Looking through crystals that contain hafnium for a given Young's modulus

Which of these 13 crystals that contain hafnium has a Young's modulus of 111.3 GPa, within 9.0 GPa? I answered this with SevenNet-l3i5+D3(BJ) calculations in SevenNet, one candidate after another. Earlier calculations give the following formation energy for the candidates:

```
candidate    structure  formation energy (eV/atom)
BaSrHfTiO6        Pmm2                       -3.33
HfTiSi2N4O2         P1                       -1.83
ZrHfSi2N4O2         P1                       -1.82
HfPtS4            P2/m                       -1.03
Na2HfZnO4         C2/m                       -2.37
HfO2            P2_1/c                       -3.63
Ba3HfSn2O9       P-3m1                       -2.72
Ba2Hf7Se16         R-3                       -1.37
ZrHfO4          I4_1/a                       -3.48
BaNaHfNbO6       F-43m                       -2.95
RbHf2AlS5O        Amm2                       -1.64
ZrHfCl4F4           P2                       -2.77
ZrHfCl8             P2                       -1.93
```

For crystals that contain hafnium, earlier results suggest that the Young's modulus is mostly lower when the formation energy is higher. I pick the next candidate with this in mind.

My first calculation is for ZrHfCl8. The result is 18.3 GPa. The value falls short, so the next candidate is BaNaHfNbO6, with the lower formation energy of -2.95 eV/atom. I get 243.7 GPa. The last two results define a straight line that reaches the target at a formation energy of about -2.35 eV/atom. Of the candidates not yet calculated, Na2HfZnO4 (-2.37 eV/atom) is closest, and its result is 143.2 GPa. This entry ends the search. Judging by the computed values and the rule I followed, the target crystal would need a formation energy from -2.37 eV/atom to -1.93 eV/atom. I could not find an untried candidate within those bounds. Of all results, Na2HfZnO4's 143.2 GPa was the closest.